For YInF6 (P4/mmm), the biaxial strain in the (110) plane is sought at which the band gap equals 5.455 eV to within 0.009 eV. The calculations use r2SCAN in GPAW. Calculations are possible at -1.5, -0.75, 0, +0.75 and +1.5 % and at no other settings.

The initial run at 0 % gives a value of 5.373 eV.
As the value is below the target and one run cannot show the direction, the next run is at +1.5 %. The result is 5.253 eV.
Drawing a straight line through the last two results places the target at about -1.02 %. The run is made at -0.75 %, the nearest setting, and gives 5.425 eV.
Moving in the same direction, the next run is made at -1.5 %, since the last step fell short. The result is 5.472 eV.
No setting meets the tolerance. The target of 5.455 eV lies between the results for -1.5 % and -0.75 %, which are neighbouring settings, but neither result is close enough. The closer of the two is -1.5 %, with 5.472 eV. A straight line between the two results reaches the target at about -1.23 %.